For HfS2 (CdI2 type), the task is to find the biaxial strain in the plane normal to [001] at which the band gap comes to 0.90 eV, give or take 0.02 eV. The runs were done with PBE+D3(BJ) in the unnamed plane-wave code. Since the calculations can only be done at -3.78, -1.5, -0.43, 0 and +0.71 %, the question really comes down to which of these settings gets closest.

Starting at -0.43 %, the value is 0.82 eV.

This is below the target. With only one point it is not clear in which direction to move, so I tried -3.78 % next, which gives 0.41 eV.

From the last two runs, a linear estimate gives about +0.22 %. Taking the nearest available setting, 0 %, the result is 0.85 eV.

The last two points, joined by a straight line, hit the target at about +0.43 %. The nearest setting to that is +0.71 %, which comes out at 0.89 eV.

This result is within the tolerance, which ends the search.